### Finding the strain along [100] under uniaxial stress that gives GaAlSb2 (Cm) a chosen minimum direct gap

At which strain along [100] under uniaxial stress does the minimum direct gap of GaAlSb2 (Cm) come to 0.61 eV? The tolerance is 0.02 eV. To answer this, I ran PBE calculations in SIESTA. These calculations start from structures that had already been relaxed with PBEsol. The set of possible settings is 0, +1.2, +2.4 and +3.6 %, and no others can be run.

The first run, at +1.2 %, gives 0.72 eV. The first result is too high. It is not yet clear which way to go. To find out, a run at 0 % follows. It gives 0.82 eV.

A straight line through the last two runs reaches the target at about +2.5 %. The nearest available setting is +2.4 %. It gives 0.62 eV. This meets the target of 0.61 eV. The answer is +2.4 %, with 0.62 eV. It took three runs in total.